We look for the pressure at which CdPbSeS (P-6m2) has a mean nearest-neighbour distance of 2.633 Å, within 0.002 Å, and run PBE+D3(BJ) calculations in GPAW 26.7.0 to find it. We pick the answer from 0, 1.5, 3 and 6 GPa, because those are the only settings we can run.

Our first run uses 0 GPa and returns 2.665 Å. With the value too high, we turn to 1.5 GPa, because pressure usually brings the atoms closer together. This run gives 2.649 Å.

From the last two runs, a linear estimate gives about 3.0 GPa. The nearest setting we can use is 3 GPa, and it gives 2.633 Å. With this result inside the tolerance, the search is complete.